**Maximum zone-centre phonon frequency without LO shift across crystals that contain thallium**

Target: a maximum zone-centre phonon frequency without LO shift of 355.14 cm⁻¹, within 8.00 cm⁻¹. The candidates are 10 crystals that contain thallium. We run PET-OMat-S+D3(BJ) calculations in UPET, one crystal after another.

Earlier calculations cover the mean nearest-neighbour distance of each candidate. The values are collected in this table.

```
candidate	structure	mean nearest-neighbour distance (Å)
CsTlICl	P4mm	3.24
TlAgHg2Te4	I-42m	2.80
Tl2Te5	I4/m	2.95
GaTlS2	P-6m2	2.49
GaTlTeSe	P-6m2	2.70
Ga2Tl2Se3S	P3m1	2.57
Ga3TlGe4Te4	Cm	2.55
LiTlC	half-Heusler	2.39
GaTlSeS	P-6m2	2.55
K2TlAgF6	Fm-3m	2.41
```

In earlier results for crystals that contain thallium, candidates whose mean nearest-neighbour distance is larger mostly have a maximum zone-centre phonon frequency without LO shift that is lower. We rely on this when choosing.

Candidate 1 is TlAgHg2Te4. It gives 143.65 cm⁻¹. The value falls short. LiTlC has a smaller mean nearest-neighbour distance, namely 2.39 Å. We calculate it and get 350.47 cm⁻¹. The result is close enough to the target. So this crystal is the one we wanted.